# Finding the volume per atom at which Ge (fcc) reaches a target pressure

At what volume per atom does Ge (fcc) reach a pressure of 10.0 GPa, within 0.7 GPa? Calculations with RPBE in the unnamed code can answer that, as follows. Of all the settings one might want, only 17.665, 18.468, 18.479, 20.074, 20.876, 21.679 and 22.482 Å³ can actually be computed.

Starting at 21.679 Å³, the calculation gives -3.6 GPa. Here it helps to recall that a smaller volume means a higher pressure. The value is currently too low, so the next run uses 20.876 Å³ and gives -1.9 GPa. The last step went the right way but not far enough, so the next run is at 20.074 Å³, further on. It gives 0.2 GPa. A linear estimate based on the last two runs suggests 16.331 Å³. The closest setting is 17.665 Å³, and the calculation there gives 9.9 GPa. That is within tolerance of the target, so the search stops here.